For MgZn6O7 (Imm2), the biaxial strain in the (001) plane is varied until the mean nearest-neighbour distance reaches 2.0084 Å, within 0.0005 Å. Each value comes from PBE in VASP 6.6.1. Runs are only possible at the settings 0, +1, +2 and +3 %.

The first run, at 0 %, gives 1.9977 Å.

The value so far is too low. Since stretching a crystal usually moves its atoms apart, the next setting is +1 %, which gives 2.0013 Å.

A linear estimate from the last two points puts the target near +3.0 %. We run at +3 %, the closest setting, and get 2.0085 Å.

This is within the tolerance, so the search ends.